Runs with PET-OMAD-S in UPET 0.3.1 are used to find the pressure at which K3NaCu4Mo4N8 (I-4m2) has a change in volume per atom of -5.7 %, to within 0.2 %. Calculations are available only at the following settings: 1.5, 3, 4.5 and 6 GPa.

At 6 GPa, the first run yields -7.1 %. With the first value too low at an end of the available range, all remaining settings lie on one side of it. Next comes 3 GPa, at which the result is -4.0 %. Drawing a straight line through the last two results gives about 4.6 GPa for the target. The run is made at 4.5 GPa, the nearest available setting, and yields -5.7 %. As this falls within the tolerance, the search is complete.